Among 10 crystals that contain selenium, we look for a band gap of 2.397 eV, within 0.090 eV. One candidate at a time, PBE calculations in PySCF give the band gap. We take the structures from an earlier relaxation with r2SCAN.

We start from the mean atomic mass, already known for all candidates:

```
candidate        structure  mean atomic mass (u)
Li2Se         antifluorite                 30.95
Rb2Se         antifluorite                 83.30
Pb2SeS                R-3m                131.36
Pb3SeS2             I4/mmm                127.45
CdPb2Te2Se            I4mm                143.50
BaCu2Se2            I4/mmm                 84.47
Cd5Hg3Te6SeS            P1                127.53
CaSe             rock salt                 59.52
BiSbTe2Se               Cm                132.98
Zn7HgTe7Se              Pm                101.90
```

Among crystals that contain selenium, a higher mean atomic mass mostly goes with a smaller band gap, according to earlier results. This guides which candidate we try.

Our first calculation, for Pb2SeS, yields 0.408 eV.

This is too low, so we move to a crystal with a lower mean atomic mass: CaSe, with 59.52 u. It gives 2.357 eV.

This crystal matches the target of 2.397 eV, and the search ends.